Target: a minimum direct gap of 1.13 eV, within 0.02 eV, for one of 10 crystals that contain germanium. Calculations are done one at a time with optB88-vdW in SIESTA. Before these calculations, all structures had been relaxed using rev-vdW-DF2. Listed below is the mean atomic mass of every candidate, known in advance.

```
candidate    structure  mean atomic mass (u)
ScGe2SbSe5        P3m1                  78.5
Ge2SeS          P2_1/m                  64.1
Sc2Ge2Se5        P-3m1                  70.0
GeSnSeS         P2_1/m                  75.6
Sc2Ge2Te5        P-3m1                  97.0
Ge4Te3S             Pm                  88.2
Ge2Sn2TeSe3         Pm                  93.4
Ge4Se3S         Pmc2_1                  69.9
GeSe               R3m                  75.8
ScGe2SbS5         P3m1                  52.5
```

Among crystals that contain germanium, a higher mean atomic mass mostly goes with a smaller minimum direct gap, according to earlier results. The choice follows this. First candidate: Ge2Sn2TeSe3, with a minimum direct gap of 0.68 eV. To bring the value up, Ge2SeS is chosen (mean atomic mass 64.1 u, lower). Result: 1.12 eV. It meets the target of 1.13 eV. This is the crystal sought.